To find which of 9 films with (110) faces that contain palladium reaches a density of states near the Fermi level of 2.288 states/eV per atom (within 0.060 states/eV per atom), I calculated candidates one after the other using PBE in GPAW.

Earlier calculations already give the mean nearest-neighbour distance of every candidate, listed below.

```
candidate      crystal structure                    film  mean nearest-neighbour distance (Å)
ScZnAlPd(110)              F-43m                   9.0 Å                                2.674
MnZnPd2(110)                Pmmm                   4.5 Å                                2.620
PdIr(110)                 P4/mmm                   7.8 Å                                2.665
NiPdSiGe(110)               Pmm2                   4.7 Å                                2.368
LiGa2Pd(110)             Heusler                   6.6 Å                                2.652
Pd(110)                      fcc                   7.0 Å                                2.706
Ti2Pd(110)                I4/mmm                   4.4 Å                                2.657
LiAgPdGe(110)                  –  9 Å, Pd at the surface                                2.622
MnAlNiPd(110)               P4mm                   6.3 Å                                2.490
```

To choose, I relied on what earlier results show for films with (110) faces that contain palladium: where the mean nearest-neighbour distance is larger, the density of states near the Fermi level is mostly higher too. First up was LiAgPdGe(110), with a result of 0.332 states/eV per atom. The value was below the target. Going to a larger mean nearest-neighbour distance meant Pd(110), at 2.706 Å, which gave 2.316 states/eV per atom. That puts it within the tolerance, so I stopped the search with this crystal.